# Matching a required maximum zone-centre phonon frequency without LO shift across crystals of space group Immm

We sought to identify which of 9 crystals of space group Immm has a maximum zone-centre phonon frequency without LO shift of 441.4 cm⁻¹, to within 7.0 cm⁻¹, by calculating the maximum zone-centre phonon frequency without LO shift of one candidate at a time with PBE in VASP 6.6.1. Prior calculations have established the bulk modulus of all the candidates, and we summarise them as follows.

```
candidate  bulk modulus (GPa)
Sc2GaN3                   196
Al2Ni                     124
Lu2InN3                   171
Al2InN3                   210
YSc2N3                    181
Sc2InN3                   184
Sc2AlN3                   208
Pb5SeS4                    52
Y2Sc3N5                   178
```

For crystals of space group Immm, previous calculations indicate that those with a higher bulk modulus mostly also have a higher maximum zone-centre phonon frequency without LO shift, and the next candidate was chosen on this basis. Lu2InN3 was calculated first, with a maximum zone-centre phonon frequency without LO shift of 518.6 cm⁻¹. With the result above the target, the search moved to Al2Ni, whose bulk modulus is lower at 124 GPa, and obtained 440.3 cm⁻¹. As the value lies within the tolerance, this is the crystal sought, found after two runs.